# Os (hcp): finding the pressure that gives a chosen Fermi velocity

I looked for the pressure at which Os (hcp) has a Fermi velocity of 8.37 ×10⁵ m/s, allowing 0.01 ×10⁵ m/s either way, and used r2SCAN in GPAW 26.7.0 for every run. The available settings are 0, 2.5, 5 and 7.5 GPa. No runs are possible between or beyond these values.

I began with a run at 0 GPa and got 8.32 ×10⁵ m/s. Starting from the extreme setting gave a result below the target, so there was only one direction left to go. I moved to 5 GPa, and the result was 8.44 ×10⁵ m/s. The last two runs put the target at about 2.1 GPa on a straight line. At 2.5 GPa, the nearest available setting, I got 8.38 ×10⁵ m/s. Since this lies within the tolerance, no further runs were needed. The search took three runs in total.